## Dependence of the lattice parameter a of Ni3Sn2Bi2 (Cm) on pressure

The pressure at which the lattice parameter a of Ni3Sn2Bi2 (Cm) reaches 12.3398 Å, within 0.0200 Å, is determined from MACE-MPA-0 calculations performed with MACE. The search was confined to the discrete settings 0, 3, 6 and 9 GPa.

The search is started at 0 GPa, where 12.6306 Å is obtained. 3 GPa was tried next, because the value so far was too high and pressure usually shortens the lattice parameters. It gave 12.4722 Å.

A linear estimate from the last two runs places the target near 5.5 GPa, so the closest available setting, 6 GPa, is used next and yields 12.3451 Å. The target of 12.3398 Å is thus met within the tolerance, and no further runs were required.

A complete list of the runs, in order of execution, is provided in the following table.

| pressure (GPa) | a (Å) |
|---|---|
| 0 | 12.6306 |
| 3 | 12.4722 |
| 6 | 12.3451 |